Finding the strain along [0001] under uniaxial stress that gives ZnCd7Te4S4 (R3m) a specified mean nearest-neighbour distance

For ZnCd7Te4S4 (R3m), the strain along [0001] under uniaxial stress is sought at which the mean nearest-neighbour distance equals 2.599 Å within a tolerance of 0.001 Å. The calculations are done with Stillinger-Weber in LAMMPS 22 Jul 2025. Calculations can be carried out only at the following settings: 0, +1, +2 and +3 %.

A first run is made at 0 %. It gives 2.582 Å. The current value is too low. It is known that stretching a crystal usually moves its atoms apart, so the search continues with +2 %, which yields 2.592 Å.

A straight line through the last two runs reaches the target at about +3.4 %. The nearest available setting is +3 %, which gives 2.598 Å. The result agrees with the target of 2.599 Å within the tolerance, so the search is complete after three runs.